**The biaxial strain in the (001) plane at which Ta (bcc) reaches a target basal-plane Drude plasma energy**

To find the biaxial strain in the (001) plane for which the basal-plane Drude plasma energy of Ta (bcc) is 8.832 eV (within 0.020 eV), I ran a series of PBE calculations in VASP. Only -1.5, -0.75, +0.75 and +1.5 % can be used as settings.

At +0.75 %, the first calculation yields 8.584 eV. Because the result is too low and a single point gives no direction, the next run was at +1.5 %. It yields 8.459 eV.

A straight line through the last two runs reaches the target at about -0.74 %. The nearest available setting is -0.75 %, which gives 8.841 eV. This is within the tolerance of the target, so I stopped the search here.